### Finding the strain along [110] under uniaxial stress that gives InAs (zinc blende) a chosen volume per atom

In this search, the setting that changes is the strain along [110] under uniaxial stress, and the goal is a volume per atom of 28.294 Å³ for InAs (zinc blende), within 0.007 Å³. All runs use GFN1-xTB in tblite. Only the following settings can be computed: 0, +0.8, +1.6 and +2.4 %.

At 0 %, the starting point, the result is 28.157 Å³. With the current result too low, physics offers a clear hint: stretching a crystal usually gives it more volume. Following that hint, the search moves to +1.6 %, which gives 28.257 Å³.

If the result changed in a straight line, the target would lie at about +2.19 %. The run at +2.4 %, the nearest available setting, gives 28.293 Å³. The target of 28.294 Å³ has now been reached closely enough, and the search finishes after three runs.